# Tuning the density of NbFePb2O6 (P4/mmm) by biaxial strain in the (001) plane

Runs with r2SCAN in VASP are used to find the biaxial strain in the (001) plane at which NbFePb2O6 (P4/mmm) reaches a density of 8.362 g/cm³. A deviation of up to 0.010 g/cm³ is accepted. The runs are limited to -1.6, -0.8, 0, +0.8 and +1.6 %.

The first run, at 0 %, gives 8.523 g/cm³. So far the result is too high. Since stretching a crystal usually lowers its density, the next run uses +1.6 %. The result is 8.369 g/cm³. This falls within the tolerance of the target value, 8.362 g/cm³. The search ends after two runs.